## Setting the minimum direct gap of Ga6PN5 (P31m) by means of the biaxial strain in the (0001) plane

I searched for the biaxial strain in the (0001) plane at which the calculated minimum direct gap of Ga6PN5 (P31m) equals 1.253 eV within 0.004 eV. All runs used PBEsol in the unnamed plane-wave code. Only a fixed set of settings could be run, namely 0, +0.5, +1 and +1.5 %.

I began at 0 %, which gave 1.302 eV. At the extreme setting used first, the result came out too high. This left settings on one side only, and the following run, at +1 %, gave 1.252 eV. With this value inside the tolerance, I ended the search, having made two runs.